Goal: among 10 yttrium vacancies, one with a defect formation energy of 4.95 eV, within 0.40 eV. Candidates run one by one with PBEsol in Quantum ESPRESSO 7.5. The outward shift of the neighbours of each candidate is known from earlier calculations.

| candidate | crystal structure | defect | mean outward shift of neighbours (Å) |
|---|---|---|---|
| YSb | rock salt | Y vacancy, cell of 31 atoms | 0.0 |
| YRh2 | cubic Laves | Y vacancy, cell of 23 atoms | -0.1 |
| YAlO3 | Imma | Y vacancy, cell of 39 atoms | 0.2 |
| Y2Sc2InN5 | Cm | Y vacancy (site 2 of 2), cell of 29 atoms | 0.1 |
| Y2PCl3 | P4/mmm | Y vacancy, cell of 23 atoms | 0.1 |
| LaYAl2O6 | Imm2 | Y vacancy, cell of 39 atoms | 0.2 |
| YHSe | P-6m2 | Y vacancy, cell of 23 atoms | 0.1 |
| LaYB4C4 | P4/m | Y vacancy, cell of 39 atoms | 0.0 |
| YIn2N3 | P-3m1 | Y vacancy, cell of 23 atoms | 0.1 |
| YNbO4 | P2/c | Y vacancy, cell of 23 atoms | 0.2 |

In earlier results for yttrium vacancies, the defect formation energy is mostly higher when the outward shift of the neighbours is larger. This is used to pick candidates.

Start with the Y vacancy in YRh2. Its defect formation energy is 1.14 eV. That is too low, so the next candidate has a larger outward shift of the neighbours: the Y vacancy in YSb, with 0.0 Å. It gives 4.81 eV. That meets the target. The search ends with this crystal after two runs.